Goal: among 13 crystals of space group P6/mmm, find one with a density of 11.5 g/cm³ within 0.7 g/cm³. The density is computed with BLYP in VASP for one candidate after another. The mean atomic mass of each candidate is known in advance, as listed here.

| candidate | mean atomic mass (u) |
|---|---|
| Rh | 102.91 |
| HfB2 | 66.70 |
| Tl | 204.38 |
| TiB2 | 23.16 |
| ZrB2 | 37.61 |
| Pt | 195.08 |
| Se | 78.97 |
| TiSi2 | 34.68 |
| V | 50.94 |
| Li | 6.94 |
| Ag | 107.87 |
| Re | 186.21 |
| K | 39.10 |

I picked the candidate using earlier results for crystals of space group P6/mmm, where the density is mostly higher when the mean atomic mass is higher.

For Re, the first candidate, I get 19.5 g/cm³. The value lies above the target, which points to a lower mean atomic mass. The next candidate is Rh, with 102.91 u, and it yields 11.2 g/cm³. That is within tolerance of the target, so this is the crystal the search was for.